The search covers 13 crystals of space group I-42d and looks for a density of 6.79 g/cm³, allowing 0.10 g/cm³. Candidates are calculated singly with SevenNet-0, using SevenNet. The mean atomic mass of every candidate is already known and is listed in the table below.

| candidate | mean atomic mass (u) |
|---|---|
| ZrSi2N4 | 29.06 |
| Al2GeSe | 51.39 |
| CdGeP2 | 61.75 |
| LiAlTe2 | 72.28 |
| SnO2 | 50.24 |
| GeO2 | 34.88 |
| MgSiSb2 | 73.98 |
| ZnGeAs2 | 71.96 |
| InCuSe2 | 84.08 |
| La4PbSb2 | 143.77 |
| CdSiP2 | 50.61 |
| Si2GeN4 | 26.40 |
| ZnSiAs2 | 60.83 |

Earlier results for crystals of space group I-42d indicate that a higher mean atomic mass mostly goes with a higher density, and the workflow uses this to choose among the candidates. The first candidate is ZnSiAs2, whose density comes out as 4.50 g/cm³. The result falls short of the target, so the search moves to La4PbSb2, whose mean atomic mass of 143.77 u is higher. It gives 7.14 g/cm³. Since the result lies above the target, a crystal with a lower mean atomic mass is taken next: InCuSe2, at 84.08 u, which gives 5.49 g/cm³. After three runs, the workflow stops without a crystal that meets the target of 6.79 g/cm³. The results and the search rule both point to a mean atomic mass between 84.08 u and 143.77 u, but no candidate left untried lies there. Of the crystals computed, La4PbSb2 came nearest, with 7.14 g/cm³.